This search covers 12 crystals that contain magnesium. The target is a minimum direct gap of 4.354 eV, within 0.200 eV, and each candidate gets its own LAK run in VASP. Before the calculations, the structures were relaxed with PBEsol.

For all candidates, the mean atomic mass is known in advance:

```
candidate  structure  mean atomic mass (u)
MgZn2O3         Imm2                    34
MgZn4Se5         R3m                    68
Mg2ZnCdO4      P-4m2                    36
MgAl2O4       spinel                    20
MgSO4           Cmcm                    20
Mg2ZnCdO4     P4/mmm                    36
Mg2HfSnO6         R3                    44
Mg2CdS3        I-4m2                    43
MgHg2S3       Pmn2_1                    87
MgAg2SiS4        I-4                    50
Mg4ZnO5         R-3m                    24
CaMgSO           R3m                    28
```

For crystals that contain magnesium, those with a higher mean atomic mass mostly have a smaller minimum direct gap. We use this to choose the next candidate.

We calculate Mg2CdS3 first and get 3.449 eV.

This is too low, so we pick a crystal with a lower mean atomic mass: MgZn2O3, at 34 u. It gives 2.196 eV.

This breaks the rule of thumb: MgZn2O3 lands further from the target. The mean atomic mass is only a rough guide. The search goes on. Since the result is too low, the next candidate has a lower mean atomic mass: MgAl2O4, at 20 u, giving 6.391 eV.

The linear estimate is a mean atomic mass of about 27 u. The closest remaining candidate is CaMgSO, at 28 u, which gives 3.170 eV.

From the last two results, a straight line gives about 25 u for the mean atomic mass. We take Mg4ZnO5 (24 u) and get 4.464 eV.

This is the crystal we wanted. We stop here.